Locating the share of Hf replaced by Ti at which Hf (hcp) reached the desired lattice parameter a

Calculations with PBEsol in VASP were made to find at which share of Hf replaced by Ti the lattice parameter a of Hf (hcp) would come to 2.98 Å, with a tolerance of 0.01 Å. Calculations could be performed at 0, 25, 50, 75 and 100 %, and at these settings alone.

The first run, at 25 %, gave 3.11 Å.
As the result lay above the target and the direction was not yet known, a second run was made at 0 %. This gave 3.15 Å.
The last step had gone the wrong way, so the next run was made on the other side, at 75 %. It gave 2.99 Å.
With this value inside the tolerance, the search was complete after three runs.